**Choosing the biaxial strain in the (0001) plane that gives SiO2 (P3_121) a target density**

Problem: at which biaxial strain in the (0001) plane does the density of SiO2 (P3_121) reach 2.35 g/cm³, within 0.01 g/cm³? We answer this with PBE calculations in Quantum ESPRESSO. Calculations are available only at the following settings: 0, +1.5, +3 and +4.5 %.

To start, we try 0 %, which gives 2.49 g/cm³. So far the result is too high. We know that stretching a crystal usually lowers its density. Following that, the next run uses +1.5 % and yields 2.42 g/cm³. From a linear estimate based on the last two results, the target lies near +3.0 %. At +3 %, the closest setting, the result is 2.35 g/cm³. That value lies close enough to the target of 2.35 g/cm³, and the search stops after three runs.